The question here is which of 11 crystals that contain zinc has a band gap of 0.44 eV, to within 0.05 eV. I calculated the band gap of the candidates one after another with PBE+D3, using CP2K. From earlier calculations, I compiled the formation energy of all candidates, as listed below.

```
candidate   structure  formation energy (eV/atom)
MgZn3HgTe5        R3m                       −0.43
Zn5PbS6          P3m1                       −0.80
Zn4Se3S            Cc                       −0.78
ZnPbTe2          P3m1                       −0.37
ZnCd4Se5         Imm2                       −0.66
MgZn2Te3        I-4m2                       −0.56
Zn3HgTe4         P3m1                       −0.34
LiZn             R-3m                       −0.17
MgZn3Cd2O6         Cm                       −1.49
Zn4TeSe2S        P3m1                       −0.67
MgZnSe2          Cmmm                       −0.89
```

The choice of candidates was guided by earlier results for crystals that contain zinc, in which a higher formation energy was mostly accompanied by a smaller band gap. The first candidate was Zn5PbS6, for which I obtained a band gap of 0.60 eV. This is too high, so I turned to a crystal with a higher formation energy: ZnCd4Se5, whose formation energy is −0.66 eV/atom. It gave 0.61 eV. The calculation for ZnCd4Se5 departs from the rule of thumb, moving away from the target. Other factors besides the formation energy evidently play a role. I proceeded with the search. Since the result is above the target, the next candidate was MgZn2Te3, with a higher formation energy of −0.56 eV/atom. This gave 1.47 eV. With MgZn2Te3, the value went the wrong way, despite the rule of thumb. I conclude that the formation energy is not all that counts, and I continued with the remaining candidates. With the result too high, I selected LiZn, which has a higher formation energy of −0.17 eV/atom. It yielded 0.00 eV. A linear estimate from the last two results places the target near a formation energy of −0.29 eV/atom. The nearest remaining candidate is Zn3HgTe4, with −0.34 eV/atom, which gave 0.46 eV. I find that Zn3HgTe4 satisfies the target with 0.46 eV, reached after five runs in total.